## Searching among crystals of space group P-1 for a given effective electron mass

Among 8 crystals of space group P-1, we seek one whose effective electron mass is 1.69 mₑ, to within 0.01 mₑ. Each candidate is calculated in turn with PBE, using VASP. The geometries were not optimized anew: they had been relaxed beforehand with PBEsol.

We begin from the values of band gap found in earlier calculations, which are given for each candidate in the table.

```
candidate,band gap (eV)
Hf2SiGeO8,2.91
SrCaMg2O8,3.09
HfSi2GeO8,2.83
Na4PbO4,1.41
RuAs4,0.39
Na4SnO4,2.20
Hf2SiSnO8,3.00
Na4GeO4,2.96
```

The choice is guided by a tendency seen in earlier results for crystals of space group P-1: a larger band gap mostly goes with a larger effective electron mass.

The first candidate is HfSi2GeO8. Its effective electron mass comes out as 0.47 mₑ.

The result falls short of the target. We therefore turn to SrCaMg2O8, whose band gap is larger at 3.09 eV, and obtain 1.69 mₑ.

The value is within the tolerance of the target, and this crystal is the one sought.